# Searching among crystals that contain gallium for a given transverse speed of sound

Among 9 crystals that contain gallium, which reaches a transverse speed of sound of 3.43 km/s to within 0.06 km/s? UPET 0.3.1 calculations with PET-MAD-S 1.6, one candidate at a time, will tell. For every candidate, the mean nearest-neighbour distance is already available from previous calculations and is listed below.

| candidate | structure | mean nearest-neighbour distance (Å) |
|---|---|---|
| Ga2InP3 | P3m1 | 2.3865 |
| Ga3As2P | Imm2 | 2.3954 |
| GaWB | Cmcm | 2.1677 |
| Al3Ga5P4N4 | P1 | 2.0444 |
| Ga2CuAsS2 | I-4m2 | 2.3376 |
| GaP | zinc blende | 2.3594 |
| Al2GaSb2N | Cm | 2.1787 |
| Ga2In4Sb3P3 | C2 | 2.5203 |
| Al2Ga2P3N | Pm | 2.1544 |

Among crystals that contain gallium, a larger mean nearest-neighbour distance has mostly gone with a lower transverse speed of sound in earlier results, and the search uses this. The calculation for Al2GaSb2N, the first candidate, yields 2.72 km/s. The result is below the target. We move to a smaller mean nearest-neighbour distance and take Al3Ga5P4N4 (2.0444 Å), which gives 4.17 km/s. From the last two results, a linear estimate puts the target near a mean nearest-neighbour distance of 2.1129 Å. The next candidate is therefore Al2Ga2P3N, with 2.1544 Å. It gives 4.18 km/s. Al2Ga2P3N gives a result further from the target than its mean nearest-neighbour distance would suggest. The mean nearest-neighbour distance is not all that counts, and the search goes on. Since that is too high, GaWB, with a larger mean nearest-neighbour distance of 2.1677 Å, is next. Result: 3.41 km/s. This is the crystal that was looked for. Total: four runs.